Among 15 crystals of three elements, a crystal with a mean nearest-neighbour distance of 2.464 Å, within 0.040 Å, was sought. Candidates were calculated one after another using TM in VASP.

For each candidate, the mean atomic mass was known beforehand:

| candidate | mean atomic mass (u) |
|---|---|
| Zn3PbTe4 (Pm-3m) | 114.2 |
| Sr2MoO4 (I4/mmm) | 47.9 |
| PtRhSi (half-Heusler) | 108.7 |
| Zn3CdSe4 (P-4m2) | 78.1 |
| LuCuO3 (cubic perovskite) | 57.3 |
| TiSi3O8 (Cmmm) | 21.7 |
| NbCu2Pt (P4/mmm) | 103.8 |
| Mo6Si2Ge (P-62m) | 78.3 |
| MgInSb (half-Heusler) | 87.0 |
| CuPdO2 (R-3m) | 50.5 |
| PtSiGe (half-Heusler) | 98.6 |
| CaSnO3 (R-3) | 41.4 |
| Ti6Si2Ge (P-62m) | 46.2 |
| SrZnSi (P6_3/mmc) | 60.4 |
| Li2SiTe3 (Imm2) | 70.8 |

Earlier results for crystals of three elements showed that those with a higher mean atomic mass mostly had a larger mean nearest-neighbour distance. This guided the choice of candidates.

Zn3PbTe4 was calculated first and gave 2.942 Å. To bring the value down toward the target, Zn3CdSe4 was taken next for its lower mean atomic mass of 78.1 u. The result was 2.471 Å. This crystal was within the tolerance of the target, and the search ended after two runs.